The target was a Debye temperature of 542 K, with a tolerance of 10 K, and the candidates were 10 crystals that contain zirconium. Each run used MACE-MPA-0 in MACE and covered a single candidate.

The volume per atom of each candidate was already known from earlier calculations and is listed below.

| candidate | structure | volume per atom (Å³) |
|---|---|---|
| ZrTi2NbSi4 | Pm | 15.7 |
| ZrSiSe | P4/nmm | 18.6 |
| ZrHfTaN3 | P-3m1 | 11.6 |
| Sc3Zr3FeTe2 | Amm2 | 21.5 |
| Zr2Ta2PC2N | P4/mmm | 12.8 |
| ZrHfTiN3 | C2/m | 11.2 |
| Zr2HfNiSi4 | Pm | 16.3 |
| Li5ZrAs2N | P4/mmm | 15.2 |
| BaZr2SnO6 | Pmm2 | 15.4 |
| Zr2AlBiTe2 | P-4m2 | 23.9 |

For crystals that contain zirconium, earlier results indicated that a larger volume per atom mostly went with a lower Debye temperature. We used this to choose among the candidates.

A first run was made for Zr2HfNiSi4, giving 372 K. The last value fell short of the target, so ZrHfTiN3, with its smaller volume per atom of 11.2 Å³, was calculated next, giving 571 K. A straight line through the last two results put the target at a volume per atom of about 11.9 Å³. Of the remaining candidates, ZrHfTaN3 came nearest, at 11.6 Å³, and gave 436 K. The search was closed after three runs. Based on what had been computed and on the rule that steered the choice of candidates, a volume per atom between 11.2 Å³ and 11.6 Å³ was expected for the wanted crystal. No untried candidate fell between those bounds. The result nearest to the goal was 571 K, obtained for ZrHfTiN3.